Target for Ru4GeSn3 (R3): mean nearest-neighbour distance of 2.5874 Å, tolerance 0.0030 Å. The setting varied is share of Ru replaced by Os. Calculations use MACE-MPA-0 in MACE. Only 0, 25, 50, 75 and 100 % are open for calculation.

The first calculation, at 75 %, returns 2.5486 Å. The value is below target. To find the direction, a second run at 50 % gives 2.5592 Å. Moving further in the same direction, to 0 %: 2.5895 Å. This result is close enough to 2.5874 Å, and the search ends.